**Which share of Cd replaced by Ba gives the wanted maximum zone-centre vibration frequency for CdF2 (fluorite)**

The task is to find the share of Cd replaced by Ba at which the maximum zone-centre vibration frequency of CdF2 (fluorite) reaches 314.8 cm⁻¹, within 4.0 cm⁻¹. Calculations with PBEsol in Quantum ESPRESSO answer it. Settings are fixed in advance. They are 0, 25, 75 and 100 %, and runs are possible at these only.

First run: at 75 %, the value is 337.1 cm⁻¹. The value is too high. With only one run, the right direction is unclear. The second run, at 25 %, gives 392.4 cm⁻¹.

A straight line through the last two runs reaches the target at about 95 %. The nearest available setting is 100 %. It gives 316.9 cm⁻¹. That is close enough to 314.8 cm⁻¹. No further runs are needed.